Which of 9 crystals that contain ruthenium has a density of 10.1 g/cm³, within 0.2 g/cm³? To find out, the density is calculated with SevenNet-l3i5 in SevenNet 0.13.0, one candidate at a time. What is known beforehand is the mean atomic mass of each crystal, listed in the table below.

\begin{tabular}{lrr}
\hline
candidate & structure & mean atomic mass (u) \\
\hline
Ni3Ir2RuSi3 & Amm2 & 82.9 \\
TaAlRu2 & P4/mmm & 102.5 \\
TiRuBi2O6 & P4/mmm & 66.3 \\
Ni2PtRuSi4 & Pm & 65.7 \\
Sr2LaRuO6 & R-3 & 51.1 \\
NiPd2RuSi4 & Pm & 60.6 \\
PdRu & P4/mmm & 103.7 \\
Al6NiRh3Ru2 & Pmmm & 61.0 \\
MgRuO3 & R-3 & 34.7 \\
\hline
\end{tabular}

In earlier calculations on crystals that contain ruthenium, a higher mean atomic mass has mostly been accompanied by a higher density, which gives the search a sensible direction.

To start with, TaAlRu2 is calculated and gives 11.2 g/cm³. Being too high, the result points towards a lower mean atomic mass, so Ni3Ir2RuSi3 is tried next. Its mean atomic mass is 82.9 u, and it yields 11.1 g/cm³. That is too high, so the next candidate should have a lower mean atomic mass: TiRuBi2O6, with 66.3 u. It gives 8.8 g/cm³. After three runs, the search ends without a match. Judging by the results gathered so far and the rule that steered the search, the crystal we are looking for should have its mean atomic mass somewhere between 66.3 u and 82.9 u, yet none of the candidates still untried falls in that window. The nearest result came from Ni3Ir2RuSi3, at 11.1 g/cm³.